The goal is a Young's modulus of 97.30 GPa for Sr2BrN (R-3m), within 1.00 GPa. We change the share of Sr replaced by Ca and calculate the Young's modulus with PBEsol, using VASP 6.6.1. The available settings are 0, 25, 50, 75 and 100 %. No other values can be used.

The search starts at 0 %, with a result of 75.31 GPa. The result of the first run, at an end setting, is too low. This leaves settings on one side only. So 50 % is the next choice. It gives 83.12 GPa. We keep going in the same direction. At 75 % we get 88.24 GPa. That was the right direction, but we are not there yet. Next we run at 100 %. It gives 96.85 GPa. This is close enough to 97.30 GPa. We stop after four runs.